The goal is a lattice parameter b of 3.244 Å for W3Si4Ge2 (Cm), within 0.002 Å. We vary the pressure and calculate each setting with PBE in Quantum ESPRESSO. Only 0, 2, 4 and 8 GPa are available as settings for the runs.

At 0 GPa, the first calculation yields 3.266 Å.

So far the result is too high. We know that pressure usually shortens the lattice parameters, so the next run uses 2 GPa and gives 3.255 Å.

From the last two runs, a linear estimate gives about 4.0 GPa. The nearest setting we can use is 4 GPa, and it gives 3.245 Å.

That is close enough to the target of 3.244 Å, and the search ends.